The question here is simple: which biaxial strain in the (001) plane gives TiCoSb (half-Heusler) a minimum direct gap of 1.797 eV, to within 0.004 eV? We answer it step by step with WC calculations in SIESTA. Only the following settings are available for the runs: -1.2, 0, +1.2 and +2.4 %.

A first run at -1.2 % returns 1.805 eV. Our first run sat at one end of the range of settings, and the value it gave was too high. The only way forward is towards the other end, so we try +1.2 % next and obtain 1.734 eV. Since the target falls between the values at -1.2 % and +1.2 %, the next run is at 0 %, in between. This gives 1.795 eV. This is near enough to 1.797 eV, so we stop after three runs.